The question here: at what thickness of a film with (001) faces does the band gap of BaCl2 (Pnma) reach 5.009 eV, within 0.030 eV? We answer it with PBEsol calculations in GPAW. In this set of calculations, runs are possible at 4.7, 9.4, 14 and 18.7 Å and nowhere in between.

We start at 4.7 Å and get 5.674 eV. We started at the edge of the range and landed too high. From here the search can only go one way, so we try 14 Å. This gives 5.092 eV. Still short of the target, so we push on to 18.7 Å, which gives 4.996 eV. That meets the target, so we stop after three runs.

All runs so far, listed in the order they were done:

```
thickness (Å)  band gap (eV)
4.7                    5.674
14                     5.092
18.7                   4.996
```